PBEsol calculations in the unnamed code, one candidate at a time, are used to find which of 10 crystals that contain aluminium has a minimum direct gap of 3.074 eV to within 0.070 eV. From earlier calculations, the formation energy of each candidate is known:

| candidate | formation energy (eV/atom) |
|---|---|
| LiAlTe2 (I-42d) | −0.6681 |
| AlCuS2 (P6_3/mmc) | −0.7318 |
| AlGaS3 (R-3) | −0.8481 |
| AlGaIn3N5 (Cm) | −0.3622 |
| Sc2AlIn2N5 (R-3m) | −0.9490 |
| AlGa2Ag3O6 (C2/m) | −1.5337 |
| AlGaInP3 (P6_3mc) | −0.3620 |
| Sc2AlGaO6 (Cm) | −2.9675 |
| LuScAl2O6 (I-42m) | −3.2329 |
| YAlBN3 (P3m1) | −0.7580 |

In earlier results for crystals that contain aluminium, formation energy and minimum direct gap mostly move in opposite directions: a higher formation energy goes with a smaller minimum direct gap. The next candidate is chosen on that basis.

1. The first candidate is AlCuS2. Its minimum direct gap comes out as 1.509 eV.
2. To bring the value up, Sc2AlGaO6 is chosen for its lower formation energy (−2.9675 eV/atom). Result: 2.874 eV.
3. The result is too low. Moving to a lower formation energy, LuScAl2O6 at −3.2329 eV/atom gives 3.037 eV.

This crystal meets the target within the tolerance. The search stops here.